For Zr2HfTiO8 (I-42m), the strain along [100] under uniaxial stress that brings the volume per atom to 10.98 Å³ within 0.01 Å³ was sought through calculations with SevenNet-l3i5+D3(BJ) in SevenNet 0.13.0. Results can be obtained at -3, -1.5, 0, +1.5 and +3 %, and at no other settings.

The first run, at +3 %, gave 11.25 Å³. The result up to this point was too high. This, together with the fact that stretching a crystal usually gives it more volume, led to +1.5 % being calculated next, and 11.16 Å³ was obtained. A straight line through the last two runs reaches the target at about -1.5 %. The nearest available setting, -1.5 %, gave 11.03 Å³. According to a straight line through the two latest results, the target lies at about -2.7 %. At -3 %, the nearest possible setting, 10.98 Å³ was obtained. As this falls within the tolerance, no further settings were examined.